Which of the films that contain oxygen has the wanted ionisation energy?

Among 13 films that contain oxygen, we want one whose ionisation energy is 6.06 eV, within 0.10 eV. The ionisation energy comes from PBE calculations in Quantum ESPRESSO, one crystal at a time.

We already know the mean nearest-neighbour distance of every candidate from earlier calculations:

```
candidate       crystal structure    film  mean nearest-neighbour distance (Å)
VCrO4(110)                   Cmcm  13.9 Å                                 1.75
BaSrZr2O6(100)              I-42m  11.8 Å                                 2.15
LiTaO3(11-20)                 R3c   7.8 Å                                 1.91
ZnGeO3(11-20)                 R3c  10.2 Å                                 1.89
CaZrO3(100)                  Pnma  11.6 Å                                 2.09
LaYO3(010)                 P2_1/m   7.6 Å                                 2.22
ZrTiO4(001)                  P2/c  10.3 Å                                 1.94
GeO2(100)                  rutile  15.6 Å                                 1.88
Y2O3(0001)                   R-3c   7.6 Å                                 2.16
LaAlO3(100)                I4/mcm  10.8 Å                                 1.99
MgZn3O4(010)                 Amm2  11.9 Å                                 1.93
TiSiO4(110)                I4_1md   6.6 Å                                 1.77
RbLaO2(11-20)                R-3m   7.5 Å                                 2.41
```

Which candidate comes next? For films that contain oxygen, earlier results help. A larger mean nearest-neighbour distance there mostly means a lower ionisation energy. Candidate 1 is GeO2(100). We get an ionisation energy of 8.22 eV. This is too high. So we pick a crystal with a larger mean nearest-neighbour distance: Y2O3(0001), with 2.16 Å. It gives 3.97 eV. A straight line through the last two results puts the target at a mean nearest-neighbour distance of about 2.02 Å. Of the crystals left, LaAlO3(100) comes nearest, with 1.99 Å. It gives 6.13 eV. This value is close enough to 6.06 eV. We have found our crystal.